Dependence of the lattice parameter b of AlGa2In3N6 (Cm) on the pressure

This section determines the pressure that brings the lattice parameter b of AlGa2In3N6 (Cm) to 3.285 Å, to within 0.004 Å, using SevenNet-l3i5 as implemented in SevenNet 0.13.0. Calculations are available only at the settings 0, 4, 8 and 12 GPa.

The first run, at 8 GPa, gives 3.312 Å.

The value so far is too high. Since pressure usually shortens the lattice parameters, the next run used 12 GPa, which gave 3.287 Å. This meets the target of 3.285 Å within the tolerance, and the search concludes after two runs.